Which strain along [111] under uniaxial stress brings the Fermi velocity of TiN (rock salt) to 7.35 ×10⁵ m/s, within 0.01 ×10⁵ m/s, can be answered with PBEsol calculations in CP2K 2026.2, and that is what was done here. We can run the calculation at 0, +0.5, +1 and +1.5 % and at no other setting.

A first calculation at +1 % comes out at 7.32 ×10⁵ m/s. That is too low, and since a single run does not show which way to go, a second run was made at +1.5 %, giving 7.29 ×10⁵ m/s.

A straight line through the last two runs reaches the target at about +0.50 %. The nearest available setting is +0.5 %, which gives 7.35 ×10⁵ m/s. This is close enough to the target of 7.35 ×10⁵ m/s, and the search ends after three runs.